**Search among crystals of space group Pm for a crystal with a given effective electron mass**

Calculations with LDA in VASP 6.6.1 were run on one candidate at a time to find which of 10 crystals of space group Pm had an effective electron mass of 0.102 mₑ, within 0.010 mₑ. For each candidate, minimum direct gap was available from earlier calculations and is shown here.

```
candidate,minimum direct gap (eV)
Hf3Ge3N8,1.560
YAlGa2N4,2.228
Zn5Hg3S8,0.695
Zn3BeCd4S8,1.505
Si2GeN4,3.853
Ge3Sn3N8,0.842
ScAlGa2N4,2.979
MgZn2CdO4,0.712
Si5PbN8,1.720
Mg3Cd4HgTe8,0.823
```

Candidates were picked using a trend seen in earlier results for crystals of space group Pm, where those with a larger minimum direct gap mostly showed a larger effective electron mass.

1. Ge3Sn3N8 was calculated first and gave 0.179 mₑ.
2. Since the last result exceeded the target, Zn5Hg3S8 was tried next, as its minimum direct gap of 0.695 eV was smaller. It gave 0.105 mₑ.

This crystal met the tolerance, and the search ended with it. In total, two runs were made.